To locate the biaxial strain in the (001) plane at which Al2O3 (C2/m) attains a minimum direct gap of 4.83 eV within 0.04 eV, we performed PBEsol calculations in GPAW at several settings. Runs are available at -4.5, -3, -1.5 and 0 % and at no other setting.

The first run, at 0 %, gives 4.74 eV. The extreme setting used in the first run produced a value that was too low, which leaves only one side of the range open. The run with -1.5 % follows and gives 4.95 eV. Between the neighbouring settings -1.5 % and 0 % the result passes the target of 4.83 eV, but neither lies within the tolerance, so no setting is found. The nearest is 0 %, which gives 4.74 eV. A linear interpolation between the two results reaches the target at roughly -0.6 %.